**Adjusting biaxial strain in the (001) plane to set the mean nearest-neighbour distance of Mg2ZnO3 (Immm)**

For Mg2ZnO3 (Immm), the biaxial strain in the (001) plane giving a mean nearest-neighbour distance of 2.122 Å, within 0.002 Å, was sought. The runs used CHGNet 0.3.0+D3(BJ) in the chgnet package. Runs were available for 0, +1.5, +3 and +4.5 %, and only for these.

The search began at 0 %, which gave 2.098 Å. The value so far was too low. Because stretching a crystal usually moves its atoms apart, the next run used +1.5 %, which gave 2.111 Å. A linear estimate from the last two runs put the target at about +2.8 %. The run was made at +3 %, the closest setting available, and gave 2.121 Å. At +3 % the value was 2.121 Å, close enough to 2.122 Å to end the search.